Finding the pressure at which CdSnO2 (P4/nmm) reaches a target change in volume per atom

We want the pressure at which CdSnO2 (P4/nmm) has a change in volume per atom of -6.8 %. A tolerance of 0.3 % is allowed. The runs use r2SCAN in VASP. Only 1.5, 3, 4.5 and 6 GPa can be used as settings.

The first run is at 6 GPa. It gives -8.3 %. As the first run was made at an end of the range and fell short, there is just one direction left to explore. Trying 4.5 GPa gives -6.7 %. This is within the tolerance. The search ends after two runs. To hit -6.8 % exactly, the setting would be about 4.59 GPa. This is an interpolation between the runs.